Calculations with PBE in CP2K are made, one candidate after another, to find which of 17 crystals of four elements reaches a band gap of 0.613 eV within 0.100 eV.

The mean nearest-neighbour distance of each candidate, known from earlier calculations, is listed in the table below.

```
candidate          mean nearest-neighbour distance (Å)
Sc4AlInN6 (Cmmm)                                 2.178
ZnSiSbP (Pmm2)                                   2.423
Hf2SiSnO8 (I-4m2)                                1.849
NiPdSiGe (Pmm2)                                  2.481
V4ZnPbC2 (P-6m2)                                 2.255
Al2Ag2TeSe3 (C2)                                 2.520
KZrCuS3 (Cmcm)                                   2.507
Sr2ZrGeO6 (C2/m)                                 2.094
TaNbAsP (Imm2)                                   2.563
Al2In3Sb4As (R3m)                                2.737
K3LiCr2O8 (P-3m1)                                1.937
RbLiTa2O6 (R3m)                                  2.018
Y4Pd4SiBi (P4/m)                                 2.832
K2NbSbO6 (Fm-3m)                                 2.179
Zn3Sn5SeS7 (P3m1)                                2.546
LaTiAl2O6 (P3m1)                                 2.049
NaCrP2S7 (C2)                                    2.174
```

The choice follows a trend seen in earlier results for crystals of four elements, in which a larger mean nearest-neighbour distance mostly goes with a smaller band gap.

1. The search begins with Zn3Sn5SeS7. Its band gap is calculated to be 0.246 eV.
2. A smaller mean nearest-neighbour distance is called for, as the last value was too low. For KZrCuS3, with a mean nearest-neighbour distance of 2.507 Å, the calculation gives 0.629 eV.

Since this result is within the tolerance, the crystal in question is the one looked for.